### The effective electron mass across crystals of space group C2/m and the crystal closest to a target

The task: find, among 12 crystals of space group C2/m, a crystal whose effective electron mass is 1.33 mₑ within 0.04 mₑ. We run r2SCAN+rVV10 in VASP, one candidate at a time. We already have the minimum direct gap for all candidates from earlier calculations. Here they are.

```
candidate	minimum direct gap (eV)
GaB2N3	2.9
GeSnO3	1.2
Zn3Bi2S2Cl8	3.1
B2PN	1.5
GaBN2	2.8
TiPtS4	0.7
InBN2	0.4
Sn2OF2	2.7
ZrPtS4	1.0
PdGeO3	1.1
Ge2OF2	3.6
Pb2OF2	3.1
```

In earlier results for crystals of space group C2/m, the effective electron mass was mostly larger where the minimum direct gap was larger. This tells us which candidate to try next.

First up is Zn3Bi2S2Cl8, which gives 0.76 mₑ. Since that is too low, we choose Ge2OF2, with a larger minimum direct gap of 3.6 eV, and obtain 1.31 mₑ. This is the crystal we were after, found after two runs.